Finding the share of Tl replaced by K at which LiTlIBr (R3m) reaches the wanted band gap

For LiTlIBr (R3m), I look for the share of Tl replaced by K at which the band gap comes to 3.592 eV, within 0.090 eV, using PBEsol in VASP. The available runs cover 0, 33.3, 66.7 and 100 %, with nothing in between.

Starting at 33.3 %, I get a value of 2.497 eV. That falls short of the target, but one run alone does not show which way to go. At 66.7 % I get 3.297 eV. The step helps but falls short, so 100 % is next. It gives 3.571 eV. That result is close enough to 3.592 eV, and the search ends after three runs.

The table below lists all the runs I describe above, in the order I ran them.

```
share replaced (%)  band gap (eV)
33.3                        2.497
66.7                        3.297
100                         3.571
```